Which pressure gives YScAl2O6 (P-3m1) the band gap we want?

We want to know at which pressure the band gap of YScAl2O6 (P-3m1) comes to 5.49 eV, allowing 0.02 eV either way. HSE06 calculations in VASP 6.6.1 will tell us. All calculations start from structures relaxed beforehand with PBE. You can only run the calculation at the following settings: 0, 2.5, 5 and 10 GPa.

Our first run is at 10 GPa. The result is 5.84 eV. Our first run sat at the end of the range of settings, and its value came out too high. Only settings on one side remain, so we try 5 GPa next, which gives 5.67 eV. Fitting a straight line through the last two runs gives about -0.3 GPa for the target. The next run is therefore at 0 GPa, the nearest available setting, and gives 5.49 eV. That meets the target of 5.49 eV within the tolerance, and the search ends.

The table gives the complete set of runs described above, from first to last.

| pressure (GPa) | band gap (eV) |
|---|---|
| 10 | 5.84 |
| 5 | 5.67 |
| 0 | 5.49 |